The search covers 11 crystals of four elements. Goal: a formation energy of -0.51 eV/atom, within 0.03 eV/atom. Each candidate is run separately with PBE in GPAW 26.7.0. For each candidate, earlier calculations have already given the mean nearest-neighbour distance:

| candidate | structure | mean nearest-neighbour distance (Å) |
|---|---|---|
| Zn2CdSeS2 | Imm2 | 2.4238 |
| MgCdSeS | Pmm2 | 2.5321 |
| Hg2Pb2Se3S | Pm | 2.7342 |
| ZnAlCuAs2 | Pmmm | 2.5624 |
| CsRbGeF6 | F-43m | 2.1435 |
| Y4Pd4SiBi | P4/m | 2.8231 |
| ZrSi4GeN8 | I-4 | 1.7824 |
| HfTiMoN3 | Pm | 2.1174 |
| Li4Mg2GaAu | R3m | 2.8000 |
| BaCaCd4Sb4 | P2/m | 2.9931 |
| BaSrIn4Bi4 | P-3m1 | 3.0495 |

The choice rests on earlier results for crystals of four elements. There, the formation energy is mostly higher where the mean nearest-neighbour distance is larger.

1. First up: CsRbGeF6. Result: -2.76 eV/atom.
2. Below target, so BaCaCd4Sb4 is chosen for its larger mean nearest-neighbour distance of 2.9931 Å. It yields -0.50 eV/atom.

Done in two runs: this crystal is the one that was looked for.